**Finding the strain along [0001] under uniaxial stress that gives MgAl2GeC (P3m1) a desired transverse strain**

To find out which strain along [0001] under uniaxial stress gives MgAl2GeC (P3m1) a transverse strain of -0.3 %, within 0.1 %, we carry out a series of PET-OMat-S calculations in UPET. Calculations are available only at the following settings: -2.4, -1.2, +1.2 and +2.4 %.

Starting at +2.4 %, the result is -0.7 %. The value so far is too low. Since a crystal that is stretched in one direction usually shrinks across it, the next setting to try is +1.2 %, which gives -0.3 %. This is close enough to -0.3 % to end the search, which took two runs in total.